The question here is which isotropic strain gives HgTe (zinc blende) a pressure of -1.8 GPa, within 0.2 GPa. I calculated it with LDA in the unnamed plane-wave code. I have -3, -2.5, -2, -1.5, -1, -0.5, +0.5, +1, +1.5, +2 and +3 % to choose from when setting up runs, and nothing in between.

Starting at +1 %, I get -1.3 GPa.

The result so far is too high. Since compressing the lattice raises the pressure, I moved to +1.5 %, which gives -1.9 GPa. That is close enough to -1.8 GPa, so I ended the search here.